**Finding the biaxial strain in the (001) plane that gives RbAlO2 (Fd-3m) the wanted mean nearest-neighbour distance**

We need the biaxial strain in the (001) plane that brings the mean nearest-neighbour distance of RbAlO2 (Fd-3m) to 2.1714 Å, within 0.0005 Å. Runs are made with RPBE in SIESTA. Runs are possible at 0, +0.8, +1.6 and +2.4 % only.

The first run is at 0 %. It gives 2.1819 Å. The first run used a setting at the end of the range. Its result was too high. Only settings on one side remain. The next run uses +0.8 %. It gives 2.1781 Å. A linear estimate puts the target near +2.21 %. The run at +2.4 %, the nearest available, gives 2.1711 Å. This falls within the tolerance, and the search is done.